At which pressure does the minimum direct gap of AgCl (rock salt) reach 3.181 eV, within 0.020 eV? This is answered with PBE+D3(BJ) calculations in VASP. The accessible settings are limited to 0, 2, 4, 6 and 8 GPa, and no intermediate values can be run.

A first run at 0 GPa yields 3.070 eV. Because the opening run used the extreme setting and fell short of the target, the remaining options all lie on one side of it. Next in line is 4 GPa, with a result of 3.307 eV.

Drawing a straight line through the last two results points to about 1.9 GPa. At 2 GPa, the nearest setting available, the result is 3.192 eV. Here the result falls within the tolerance, which concludes the search.